Finding a crystal with a chosen mean nearest-neighbour distance among crystals that contain potassium

We look for a crystal among 14 crystals that contain potassium whose mean nearest-neighbour distance is 3.4490 Å, to within 0.0400 Å. Each candidate is calculated in turn with r2SCAN, using VASP 6.6.1.

The mean atomic mass of each candidate is already known and is listed in the following table.

<table>
<tr><th>candidate</th><th>structure</th><th>mean atomic mass (u)</th></tr>
<tr><td>K2SnBr6</td><td>P4/mnc</td><td>75</td></tr>
<tr><td>KAlC2O6</td><td>R-3</td><td>19</td></tr>
<tr><td>KScHf2O6</td><td>I-42m</td><td>54</td></tr>
<tr><td>KLaRu2O6</td><td>P4/mmm</td><td>48</td></tr>
<tr><td>K2PtF4</td><td>P4/mmm</td><td>50</td></tr>
<tr><td>KNa3Te2O6</td><td>P-3</td><td>38</td></tr>
<tr><td>K4MgAsP</td><td>R3m</td><td>41</td></tr>
<tr><td>KLi2Sb</td><td>Heusler</td><td>44</td></tr>
<tr><td>KLuZr2O6</td><td>Pmm2</td><td>49</td></tr>
<tr><td>K3InF6</td><td>Fm-3m</td><td>35</td></tr>
<tr><td>K2WBrCl5</td><td>I4mm</td><td>58</td></tr>
<tr><td>KInF4</td><td>I-4m2</td><td>38</td></tr>
<tr><td>Cs2KAlI6</td><td>Fm-3m</td><td>109</td></tr>
<tr><td>KBaI3</td><td>R-3</td><td>111</td></tr>
</table>

Earlier results for crystals that contain potassium show that those with a higher mean atomic mass mostly have a larger mean nearest-neighbour distance. This guides the choice of the next candidate.

A first calculation, for K2WBrCl5, yields 2.6305 Å. This is too low, so a crystal with a higher mean atomic mass is next: Cs2KAlI6, whose mean atomic mass is 109 u. It gives 3.1349 Å. That is below the target, so we choose KBaI3, whose mean atomic mass of 111 u is higher. It gives 3.4556 Å. It matches the target of 3.4490 Å within the tolerance, and the search stops after three runs.